## Picking a crystal from crystals of space group P2/m that contain selenium by its minimum direct gap

Using PBE in VASP, we calculate the minimum direct gap of 9 crystals of space group P2/m that contain selenium one by one until a value of 0.30 eV, within 0.01 eV, turns up.

From earlier calculations, the volume per atom of each candidate is already known:

```
candidate   volume per atom (Å³)
Sc4Se3O3                  19.245
ZnHgPb6Se8                29.500
ZnCdPb6Se8                28.073
Pb6Se5S                   29.537
Pb6SeS5                   27.578
Ge4Te2SeS                 24.186
MgZnPb6Se8                27.447
Pb4Te2SeS                 31.831
Pb4TeSeS2                 29.821
```

Earlier results for crystals of space group P2/m that contain selenium show that those with a larger volume per atom mostly have a larger minimum direct gap. We use this to guide the choice.

1. First up is ZnCdPb6Se8, which gives 0.48 eV.
2. The value is above the target. A smaller volume per atom is therefore sought, and Ge4Te2SeS (24.186 Å³) is calculated next, giving 0.22 eV.
3. Because the result is too low, MgZnPb6Se8 is calculated next. Its volume per atom of 27.447 Å³ is larger, and it yields 0.30 eV.

The result is close enough to 0.30 eV, so we have found the crystal we were after.